For Ba2CaIrO6 (Fm-3m), we want the strain along [001] under uniaxial stress that gives a volume per atom of 15.36 Å³ within 0.01 Å³. Calculations with PET-OMat-S in UPET 0.3.1 settle this. Only the settings 0, +0.8, +1.6 and +2.4 % are available for runs.

The first run, at 0 %, gives 15.14 Å³. Our value is too low. It is known that stretching a crystal usually gives it more volume. Following that, we try +0.8 % and obtain 15.22 Å³. From the last two runs, a linear estimate places the target at about +2.20 %. At +2.4 %, the nearest available setting, we obtain 15.36 Å³. This meets the target of 15.36 Å³ within the tolerance, so no further runs are needed. In total the search took three runs.

The table below lists every run described above, in the order in which it was made.

```
strain (%),volume per atom (Å³)
0,15.14
0.8,15.22
2.4,15.36
```